Calculations with r2SCAN (VASP 6.6.1) were run on one candidate after the other to find which of 12 crystals that contain indium has a mean nearest-neighbour distance of 2.399 Å, with a tolerance of 0.030 Å. Each candidate's mean atomic mass, known before the search, is shown below.

| candidate | mean atomic mass (u) |
|---|---|
| Al2Ga3InSb6 (P3m1) | 92.4 |
| In2NiO4 (I4/mmm) | 50.3 |
| GaIn3Sb4 (R3m) | 112.7 |
| Y2ScInN4 (I4/mmm) | 49.2 |
| GaInCu2O4 (P-3m1) | 47.0 |
| Sc5In2N7 (C2/m) | 39.5 |
| AlGa3In2As6 (Cm) | 76.3 |
| InTe (NiAs type) | 121.2 |
| GaIn4Sb4As (Imm2) | 109.1 |
| Al3GaIn2As3P3 (Cm) | 58.2 |
| Al2In2Sb3As (R3m) | 90.5 |
| Ga2In2AsN3 (P3m1) | 60.8 |

In earlier results for crystals that contain indium, a higher mean atomic mass usually came with a larger mean nearest-neighbour distance. Candidates were selected with this in mind.

For Y2ScInN4, the first candidate, the result is 2.329 Å.

Below target. Next is Al3GaIn2As3P3, chosen for its higher mean atomic mass (58.2 u), with the result 2.417 Å.

This crystal is therefore the one sought, and the search ends here.